Which of 13 crystals of three elements has a minimum direct gap of 5.7 eV, within 0.2 eV, is determined by calculating the minimum direct gap of one candidate at a time with TASK in GPAW 26.7.0. The crystal structures had been relaxed beforehand with PBEsol. The mean atomic mass of each candidate is already known and is listed below.

```
candidate         structure  mean atomic mass (u)
BaCO3              P6_3/mmc                  39.5
Al3InO6                 R32                  29.2
Sr2ZnN2              I4/mmm                  53.7
Al2InN3                  Cc                  35.1
SiGe5N8                 I-4                  35.9
CaZrO3     cubic perovskite                  35.9
Al2BAs3                Imm2                  48.3
LiNbS2             P6_3/mmc                  41.0
CaZn2As2              P-3m1                  64.1
CaMg2As2              P-3m1                  47.7
Cd4TeSe3              P-43m                 101.8
TiNiGe         half-Heusler                  59.7
ZnPbS2                   Cm                  84.2
```

For crystals of three elements, earlier results indicate that the minimum direct gap is mostly smaller where the mean atomic mass is higher. This trend is used to select the next candidate.

1. For the first candidate, ZnPbS2, the minimum direct gap comes out as 2.7 eV.
2. With the value too low, the next choice is LiNbS2, whose mean atomic mass of 41.0 u is lower. The calculation gives 1.8 eV.
3. Against the rule of thumb, LiNbS2 lies further from the target than the previous candidate. The mean atomic mass is therefore not the only factor, and the search goes on. As the result lies below the target, Al3InO6 is chosen next for its lower mean atomic mass of 29.2 u. It yields 5.6 eV.

This meets the target within the tolerance, and the crystal sought is thus identified.